The volume per atom of Ga2Pt (antifluorite) as a function of pressure

For Ga2Pt (antifluorite), we need the pressure at which its volume per atom comes to 17.767 Å³ within 0.050 Å³. We find it with PET-OMat-S runs in UPET. Any run has to use one of 0, 2, 4 and 6 GPa.

Starting at 4 GPa, the calculation yields 17.481 Å³. Next comes 0 GPa, chosen because pressure lowers the volume per atom and the value so far is too low. This run gives 18.184 Å³.

A straight line through the last two runs reaches the target at about 2.4 GPa. The nearest available setting is 2 GPa, which gives 17.797 Å³. That is close enough to the target of 17.767 Å³, and the search stops here.